Using LDA in VASP, we will calculate the ionisation energy of 12 films that contain antimony one by one until we find one at 4.968 eV, allowing a deviation of 0.050 eV. Before we start, let's look at the band gap of each candidate, as found in earlier calculations.

```
candidate          crystal structure                     film  band gap (eV)
GaSb(11-20)                        –   8 Å, Sb at the surface           0.87
InSb(110)                          –  14 Å, Sb at the surface           0.53
K3Sb(110)                      Fm-3m                   14.5 Å           0.39
Li3Zn2SbO6(010)                 C2/m                    9.0 Å           2.55
CaZn2Sb2(11-20)                P-3m1                    6.6 Å           0.29
In5Bi2Sb3(110)                     –  11 Å, Bi at the surface           0.41
GaInSbAs(11-20)                 P3m1                    6.4 Å           0.28
Li3Sb(11-20)                P6_3/mmc                   11.4 Å           0.64
CdSb(010)                       Pbca                   12.2 Å           0.36
B3SbAs2(100)                    Imm2                    3.5 Å           0.94
ZnSnSb2(110)                   I-42d                    4.4 Å           0.43
Ga2InSbAs2(11-20)               P3m1                    4.2 Å           1.27
```

Earlier results for films that contain antimony show that those with a larger band gap mostly have a higher ionisation energy. We can use this to guide the choice. First on the list is CdSb(010), which gives an ionisation energy of 4.591 eV. That falls short, so the next candidate is Li3Sb(11-20), with a larger band gap of 0.64 eV. Its result is 4.397 eV. The result for Li3Sb(11-20) moved away from the target, against the rule of thumb. So band gap is not all that counts, and the search continues. Because the result is too low, we choose Ga2InSbAs2(11-20), whose band gap of 1.27 eV is larger. Its result is 5.219 eV. A straight line through the last two results puts the target at a band gap of about 1.08 eV. Among the crystals left, B3SbAs2(100) comes nearest (0.94 eV), and it gives 5.383 eV. This time the rule of thumb did not hold: B3SbAs2(100) took us further from the target. Clearly the band gap is not the only factor, so we go on. Because the result is too high, we choose GaSb(11-20), whose band gap of 0.87 eV is smaller. Its result is 4.976 eV. This is the crystal we were looking for, so the search is finished.